Which share of Pd replaced by Bi brings the lattice parameter c of PdTe (NiAs type) to a set value?

You vary the share of Pd replaced by Bi for PdTe (NiAs type) until its lattice parameter c comes to 5.771 Å within 0.010 Å. The calculations run in VASP with r2SCAN. For this task, you pick your runs from 0, 4.17, 6.25 and 12.5 % and from nothing else.

Run one uses 4.17 % and returns 5.797 Å. The value is above the target. A single run gives no direction, so you try 12.5 % next and get 5.866 Å. A straight line through the last two runs reaches the target at about 1.0 %. The nearest available setting is 0 %, which gives 5.739 Å. None of the available settings works. The results for 0 % and 4.17 % enclose the target of 5.771 Å, and both lie outside the tolerance. Of the two, 4.17 % comes closest with 5.797 Å. A linear estimate places the target at about 2.3 %.